Finding the strain along [010] under uniaxial stress that gives Hf3VAlSi3 (Pm) the wanted volume per atom

To find the strain along [010] under uniaxial stress that brings the volume per atom of Hf3VAlSi3 (Pm) to 16.779 Å³, within a tolerance of 0.020 Å³, a sequence of PET-OMat-S calculations was run with UPET 0.3.1. In practice this question can only be addressed at 0, +1.2, +2.4 and +3.6 %, since these are the only settings at which runs are possible.

A calculation at 0 % provides the starting value of 16.664 Å³.

The result so far was too low, and since stretching a crystal usually gives it more volume, the next run used +1.2 %, which gave 16.743 Å³.

The last step went in the right direction but not far enough, so the next run is made further on, at +2.4 %, giving 16.825 Å³.

No available setting satisfies the target of 16.779 Å³. The results for the adjacent settings +1.2 % and +2.4 % lie on either side of it without coming within the tolerance, and the nearer of them, +1.2 %, gives 16.743 Å³. Interpolating linearly between the two suggests that the target would be reached at about +1.7 %.